Search over the biaxial strain in the (0001) plane for a target density of Si3Sn (P3m1)

This search looked for the biaxial strain in the (0001) plane that gave Si3Sn (P3m1) a density of 3.556 g/cm³, within 0.009 g/cm³. The density was calculated with PET-OMAD-S, using UPET 0.3.1. For this question, the available settings were -1.6, -0.8, 0, +0.8 and +1.6 %, and each run used one of these values.

The search began at 0 %, with a result of 3.624 g/cm³.

At this point the value was too high. From physics, stretching a crystal usually lowers its density. Following this, +1.6 % was run next and gave 3.539 g/cm³.

The results at 0 % and +1.6 % were on either side of the target, so a run was made at +0.8 % in between. It gave 3.582 g/cm³.

The results for +0.8 % and +1.6 %, two neighbouring settings, bracketed 3.556 g/cm³, but neither was close enough. The search therefore ended without a match. +1.6 % was the closest, giving 3.539 g/cm³, and a straight line between the two points crossed the target near +1.28 %.